The aim was to find which of 12 films with (010) faces had an ionisation energy of 5.521 eV, within 0.090 eV. The ionisation energy was calculated for one candidate at a time with PBE+D3(BJ) in VASP 6.6.1. Before these calculations, the structures had been relaxed with PBEsol. The table below lists the band gap of each candidate, taken from earlier calculations.

```
candidate	crystal structure	film	band gap (eV)
AgBiO2(010)	C2/m	8.8 Å	1.24
BaCl2(010)	Pnma	9.3 Å	5.08
SnSiO4(010)	Cmmm	12.9 Å	1.54
BaGa2As2(010)	P2_1/c	19.7 Å	0.90
AlGa2SbAs2(010)	Imm2	8.3 Å	0.75
Si2GeN4(010)	P2_1/m	4.4 Å	0.72
AlGaInAs3(010)	Imm2	8.2 Å	1.00
Ga3InP4(010)	Cm	5.9 Å	0.45
Mg4CdO5(010)	Immm	8.7 Å	2.21
Al2GaP3(010)	Imm2	11.6 Å	1.26
CdBiBrO2(010)	P2_1/m	4.2 Å	3.06
Li2AlGaO4(010)	C2/m	5.7 Å	3.09
```

Previous results for films with (010) faces indicated that the ionisation energy mostly rose with the band gap, those with a larger band gap having a higher ionisation energy. The search followed this. AlGa2SbAs2(010) came first and gave an ionisation energy of 4.761 eV. Being too low, the result pointed to a larger band gap. SnSiO4(010) (1.54 eV) was calculated next and gave 7.246 eV. Drawing a straight line through the last two results gave a band gap of about 0.99 eV. AlGaInAs3(010), at 1.00 eV, was closest among those left and gave 4.999 eV. From the last two results, a linear estimate placed the target near a band gap of 1.13 eV. The candidate closest to this, AgBiO2(010) with 1.24 eV, gave 4.543 eV. With AgBiO2(010), the result moved away from the target despite its band gap. The rule of thumb did not hold here, and the search went on. Since the value fell short of the target, Al2GaP3(010), with its larger band gap of 1.26 eV, was taken next, giving 5.550 eV. This one fell within the tolerance and was taken as the result of the search for 5.521 eV.